# Candidates from crystals that contain indium with a target minimum direct gap

Among 11 crystals that contain indium, a minimum direct gap of 1.540 eV (tolerance 0.060 eV) is sought. Each candidate is calculated in turn with LDA using FLEUR MaX-R8.1. Before these calculations, all structures were relaxed with PBEsol. For all candidates, the mean atomic mass is known beforehand:

| candidate | structure | mean atomic mass (u) |
|---|---|---|
| InP | wurtzite | 72.90 |
| AlInCdO4 | R3m | 45.46 |
| AlGaIn2O6 | P-6m2 | 42.23 |
| InTlSe2 | I4/mcm | 119.29 |
| YScAl2In2N6 | P3m1 | 41.79 |
| Al2InP3 | Imm2 | 43.62 |
| AlGaInN3 | P3m1 | 42.26 |
| Sc3In2N5 | I4/mmm | 43.45 |
| InAlN2 | R3m | 42.45 |
| Al2GaInN4 | Pm | 36.82 |
| YSc2In2N5 | Imm2 | 47.85 |

Among crystals that contain indium, a higher mean atomic mass mostly goes with a smaller minimum direct gap, according to earlier results. The search uses this. Run 1 is AlInCdO4. Its minimum direct gap is 1.108 eV. The result falls short of the target. Next is a crystal with a lower mean atomic mass, Al2GaInN4 (36.82 u), which gives 1.693 eV. Joining the last two results by a straight line, the target corresponds to a mean atomic mass near 39.08 u. Next is YScAl2In2N6, at 41.79 u, giving 1.850 eV. Against expectation, YScAl2In2N6 moved the result away from the target. The mean atomic mass is a rough guide only. Since the value is above the target, a candidate with a higher mean atomic mass follows: Al2InP3, at 43.62 u. Result: 1.544 eV. This is the crystal that was looked for, after four runs.